Matching a set work function within a group of films that contain niobium

We look among 12 films that contain niobium for a work function of 4.4 eV within 0.1 eV, calculating one candidate after another with PBE in VASP.

Known mean nearest-neighbour distances of the candidates, from earlier calculations:

| candidate | crystal structure | film | mean nearest-neighbour distance (Å) |
|---|---|---|---|
| NbC(001) | rock salt | 6.7 Å | 2.1692 |
| NbN(11-20) | WC type | 7.4 Å | 2.1477 |
| NbW4(0001) | R-3m | 13.9 Å | 2.6700 |
| TaNbW2(010) | – | 9 Å, Nb at the surface | 2.7395 |
| TaNbMo3(11-20) | R3m | 9.1 Å | 2.6797 |
| TaNbCN(11-20) | P3m1 | 9.0 Å | 2.1478 |
| TiNbN2(001) | I4_1/amd | 8.7 Å | 2.1273 |
| TaNb2C3(001) | I4/mmm | 6.7 Å | 2.1686 |
| NbMo2(100) | Fmmm | 8.0 Å | 2.5824 |
| Ti4NbN5(001) | Immm | 7.6 Å | 2.0216 |
| Ta2NbSi6(001) | C222 | 13.2 Å | 2.5927 |
| NbW2(100) | I4/mmm | 6.4 Å | 2.6449 |

Guide: for films that contain niobium, earlier results show a larger work function mostly where the mean nearest-neighbour distance is larger.

First: Ta2NbSi6(001), giving 4.2 eV.

The result is too low. TaNbMo3(11-20), with the larger mean nearest-neighbour distance of 2.6797 Å, follows and gives 4.4 eV.

So this crystal is the one sought.